### Candidate search for a given band gap among crystals of four elements

Which of 10 crystals of four elements has a band gap of 6.81 eV, within 0.10 eV? The band gap is calculated with LDA in VASP 6.6.1 for one candidate at a time. Structures: relaxed with r2SCAN prior to these calculations. Known mean atomic mass for all candidates:

```
candidate,structure,mean atomic mass (u)
Mg2GeSnAs4,I-4,67.5
KLiBi2O6,R3m,56.0
FeCoRuGe,F-43m,72.1
LiGaMo2O8,P-1,33.0
Zn4TeSe2S,I-42m,72.4
Ta2Co4Si3Ge,Amm2,75.5
Ba2LaRuO6,C2/m,61.1
Cs2NaAlF6,Fm-3m,43.0
InPbAsSe,R3m,119.0
BaSrTi2O6,Fm-3m,41.7
```

The choice relies on earlier results for crystals of four elements: where the mean atomic mass is higher, the band gap is mostly smaller.

InPbAsSe is calculated first: 0.25 eV.

Below target. Cs2NaAlF6, whose mean atomic mass is lower at 43.0 u, gives 6.77 eV.

This crystal satisfies the search for 6.81 eV. Total: two runs.